Which of 9 crystals of two elements has an elastic constant C12 of 33 GPa, within 5 GPa? To find out, I calculated the elastic constant C12 for one candidate at a time. I used GAM in VASP 6.6.1. Earlier calculations provide the mean nearest-neighbour distance of all candidates. These values are listed below.

\begin{tabular}{lr}
\hline
candidate & mean nearest-neighbour distance (Å) \\
\hline
PdSi2 (fluorite) & 2.471 \\
GeO2 (I-42d) & 1.755 \\
SnO2 (I-42d) & 1.964 \\
ScP (rock salt) & 2.645 \\
HfIr (P4/mmm) & 2.845 \\
VIr (P4/mmm) & 2.665 \\
CO2 (I-42d) & 1.391 \\
TiP (rock salt) & 2.447 \\
GaP (rock salt) & 2.575 \\
\hline
\end{tabular}

We use a trend to guide the search. For crystals of two elements, earlier results link a larger mean nearest-neighbour distance to a higher elastic constant C12 in most cases.

I started with VIr. The calculation gives 61 GPa.

The last result is above the target. So I looked for a smaller mean nearest-neighbour distance. TiP has a mean nearest-neighbour distance of 2.447 Å and gives 33 GPa.

The result lies within the tolerance. This crystal is the answer, found after two runs.